Among 10 crystals of three elements, we look for a mean nearest-neighbour distance of 2.4496 Å within 0.0300 Å, computing each candidate with PBE in the unnamed plane-wave code. Each candidate comes with a known mean atomic mass, as listed here:

```
candidate     structure  mean atomic mass (u)
KGaF4             I-4m2                 30.80
AgAsSe2            R-3m                 85.18
ZnCdP4             F222                 50.28
SiGe2C             Pmm2                 46.34
CdGeAs2            Amm2                 83.72
RbNiCl3        P6_3/mmc                 50.10
HfPtSi     half-Heusler                133.89
Al6Ni3Ag          P-3m1                 44.58
Al2InSb3             Cm                 89.01
TiNb2N3            C2/c                 45.95
```

For crystals of three elements, earlier results link a higher mean atomic mass with a larger mean nearest-neighbour distance in most cases. The next choice relies on this.

The first candidate is SiGe2C, and its mean nearest-neighbour distance comes out as 2.0812 Å.

To raise the result, we pick Al2InSb3, whose mean atomic mass is higher at 89.01 u. The calculation gives 2.7169 Å.

To lower the result, we pick ZnCdP4, whose mean atomic mass is lower at 50.28 u. The calculation gives 2.3253 Å.

This is too low, so we take a crystal with a higher mean atomic mass next: CdGeAs2, whose mean atomic mass is 83.72 u. It gives 2.5180 Å.

We end the search after four runs with no crystal found. Applied to the values obtained, the rule that guides the search requires a mean atomic mass between 50.28 u and 83.72 u. All untried candidates lie outside this window. The closest value is CdGeAs2's, 2.5180 Å.